I looked for the strain along [11-20] under uniaxial stress that brings the density of NbW3SeS7 (P3m1) to 7.08 g/cm³, within 0.01 g/cm³, using rev-vdW-DF2 in Quantum ESPRESSO and trying one setting after another. Runs are possible only at -0.8, 0, +0.8 and +1.6 %, so that is the set of settings to choose from.

I started at +1.6 % and got 6.98 g/cm³. Since the value was too low and stretching a crystal usually lowers its density, the sensible next step was +0.8 %. It gave 7.02 g/cm³. Going on in the same direction, to 0 %, seemed the natural next step, since the last one had not gone far enough. The result there was 7.05 g/cm³. On a straight line through the previous two points the target falls at about -0.80 %. Taking the nearest setting, -0.8 %, gave 7.08 g/cm³. Since this lies within the tolerance, the search was complete after four runs.